This search covers 13 films that contain gallium. It looks for a band gap of 3.057 eV, within 0.090 eV. Each run is an LDA calculation in CP2K 2026.2 for a single candidate.

For each candidate, the mean nearest-neighbour distance was calculated earlier. The table below collects these values.

| candidate | crystal structure | film | mean nearest-neighbour distance (Å) |
|---|---|---|---|
| GaAgSe2(110) | I-42d | 4.2 Å | 2.385 |
| GaN(110) | zinc blende | 6.4 Å | 1.877 |
| Ga3AsN2(110) | Cmc2_1 | 10.3 Å | 2.002 |
| GaAlP2(001) | Pmmn | 21.6 Å | 2.476 |
| Ga2O3(0001) | R-3c | 6.7 Å | 1.859 |
| Al2GaNi2(11-20) | P3m1 | 6.0 Å | 2.359 |
| Al2GaAs3(001) | Immm | 5.6 Å | 2.573 |
| Zr5Al6Ga9(100) | – | 10 Å, Al at the surface | 2.693 |
| AlGaSbAs(11-20) | R3m | 4.1 Å | 2.437 |
| Al2GaAs2P(010) | Imm2 | 11.9 Å | 2.372 |
| GaInSbN(11-20) | R3m | 5.8 Å | 2.123 |
| Ga3As2P(010) | Imm2 | 5.9 Å | 2.377 |
| Y2Al4Ga3N9(010) | – | 14 Å, Y at the surface | 1.920 |

Among films that contain gallium, a larger mean nearest-neighbour distance mostly goes with a smaller band gap. Earlier results show this. The search uses it as a guide. GaN(110) is calculated first. It gives 1.636 eV. Too low. The next pick is Ga2O3(0001), whose mean nearest-neighbour distance is smaller, at 1.859 Å. It gives 3.101 eV. This crystal is the one sought. The search ends after two runs.